The pressure that gives KInP2S7 (C2) a chosen lattice parameter b

Here, PBEsol calculations in the unnamed code locate the pressure that gives KInP2S7 (C2) a lattice parameter b of 9.75 Å to within 0.01 Å. Only the settings 0, 0.5, 1 and 2 GPa are available for this search.

The search begins at 0 GPa, which yields 9.98 Å. So far the result is too high, and pressure usually shortens the lattice parameters. The next run therefore uses 1 GPa and yields 9.86 Å. By a linear estimate from the last two runs, the target lies at about 1.92 GPa. At the nearest setting, 2 GPa, the result is 9.75 Å. This meets the target of 9.75 Å within the tolerance, so no further run follows.